### Search for the biaxial strain in the (0001) plane at which WMoS4 (P-6m2) reaches a set band gap

The question is at which biaxial strain in the (0001) plane the band gap of WMoS4 (P-6m2) reaches 0.73 eV, within 0.01 eV. I answer it with LDA calculations in SIESTA 5.4.2. The protocol allows runs at -2, -1, 0, +1 and +2 % and at no other settings.

Run 1 is at 0 %. It gives 0.68 eV. The result falls short of the target. To see which way to move, I make a second run at -2 %, which gives 0.72 eV. With this the target is met, and I close the search after two runs.